**Search over biaxial strain in its plane for a given minimum direct gap of GeSnSe2S2 (single layer)**

Task: set the biaxial strain in its plane so that the minimum direct gap of GeSnSe2S2 (single layer) is 0.36 eV, within 0.01 eV. Method: PBEsol. Program: GPAW. The choice of setting is limited to -1.2, 0, +1.2 and +2.4 %.

Run 1 is at −1.2 %. It gives 0.29 eV.

The value from the first run is too low. That run used an extreme setting, so only one direction is left. We take 0 % next. The result is 0.36 eV. This is close enough. The search stops.